Our aim is to tune the strain along [001] under uniaxial stress until the transverse strain of PdPtTe4 (P2_1/c) equals 0.5 % within 0.1 %, with every step computed using PET-OMAD-S in UPET. In answering it, we can draw only on calculations at -2.4, -1.2, +1.2 and +2.4 %, the settings at which runs are possible.

A first calculation at +2.4 % returns −0.9 %. The result up to this point is too low. It is known that a crystal that is stretched in one direction usually shrinks across it, so the setting has to be shifted accordingly, and with −1.2 % the calculation gives 0.5 %. That is within the tolerance around the target of 0.5 %, which brings the search to an end.